The question here is which of 14 crystals of the CsCl type has a bulk modulus of 179.27 GPa, within 7.00 GPa. We calculate the bulk modulus for one candidate at a time with WC in SIESTA 5.4.2.

Earlier calculations give the mean nearest-neighbour distance for each candidate:

| candidate | mean nearest-neighbour distance (Å) |
|---|---|
| CuPd | 2.56 |
| MgZr | 3.02 |
| MnAu | 2.75 |
| LiPd | 2.55 |
| ScRu | 2.75 |
| WMo | 2.73 |
| HfRu | 2.78 |
| CaTl | 3.33 |
| ZrRh | 2.83 |
| YAg | 3.09 |
| FeSi | 2.37 |
| AuPd | 2.75 |
| TiAg | 2.80 |
| NbW | 2.79 |

To choose among the candidates, we lean on earlier results for crystals of the CsCl type. In those, a larger mean nearest-neighbour distance mostly came with a lower bulk modulus. Our first calculation is for CaTl. The result is 35.62 GPa. That is too low, so we pick a crystal with a smaller mean nearest-neighbour distance next: ZrRh, whose mean nearest-neighbour distance is 2.83 Å. It gives 181.93 GPa. This crystal meets the target of 179.27 GPa within the tolerance, and the search ends.